### Finding the pressure that gives Sn3PbO4 (Cm) a chosen band gap

The question is which pressure brings the band gap of Sn3PbO4 (Cm) to 1.224 eV, within 0.007 eV. Calculations with rev-vdW-DF2 in VASP answer it. Runs are possible only at 0, 0.5, 1 and 2 GPa.

The first run, at 0 GPa, gives 1.363 eV. The first setting lay at the edge of the range. The resulting value was too high. The search could only continue in one direction. It continued with 0.5 GPa. The value there is 1.320 eV. Fitting a straight line to the last two points puts the target at about 1.62 GPa. The run at 2 GPa, the nearest option, gives 1.222 eV. This meets the target of 1.224 eV within the tolerance. The search stops after three runs.

Run log, in order of execution:

| pressure (GPa) | band gap (eV) |
|---|---|
| 0 | 1.363 |
| 0.5 | 1.320 |
| 2 | 1.222 |